## Which of the crystals of space group F-43m has the maximum zone-centre phonon frequency without LO shift we want?

Which of these 14 crystals of space group F-43m has a maximum zone-centre phonon frequency without LO shift of 163 cm⁻¹, within 30 cm⁻¹? We calculate the maximum zone-centre phonon frequency without LO shift for one candidate at a time, using PET-MAD-S 1.6 in UPET. The mean atomic mass is already known for every candidate. Here it is:

| candidate | mean atomic mass (u) |
|---|---|
| BaLaAg4 | 117.95 |
| CsNaGeBr6 | 78.66 |
| SrHfMoO6 | 50.89 |
| Mg2AuSn | 91.07 |
| SrBIF4 | 43.05 |
| Sc2AlAg | 56.19 |
| Li2HgSn | 83.30 |
| AlCu2Ag | 65.49 |
| AlCuAgPd | 76.20 |
| MgZrInIr | 105.64 |
| Li2GaAu | 70.14 |
| Cu2AgSb | 89.18 |
| Cu2AuSn | 110.69 |
| Zn4SO7 | 33.80 |

Earlier results for crystals of space group F-43m show that those with a higher mean atomic mass mostly have a lower maximum zone-centre phonon frequency without LO shift. We use this to guide our choice.

First we calculate Zn4SO7 and get a maximum zone-centre phonon frequency without LO shift of 706 cm⁻¹.

To bring the value down, we go to a crystal with a higher mean atomic mass: Li2HgSn, at 83.30 u. This gives 278 cm⁻¹.

With a straight line through the last two results, the target should be at a mean atomic mass of about 96.60 u. Nearest to that among the rest is Mg2AuSn, at 91.07 u, which gives 232 cm⁻¹.

A straight line through the last two results puts the target at a mean atomic mass of about 102.72 u. Of the crystals left, MgZrInIr comes nearest, with 105.64 u, and it gives 283 cm⁻¹.

MgZrInIr moved us away from the target, which the rule of thumb did not predict. This shows that the mean atomic mass is only part of the story. We continue the search. We are above the target, which points to a higher mean atomic mass. The next candidate is BaLaAg4, with a mean atomic mass of 117.95 u, and it gives 148 cm⁻¹.

We have found our crystal, so the search is finished.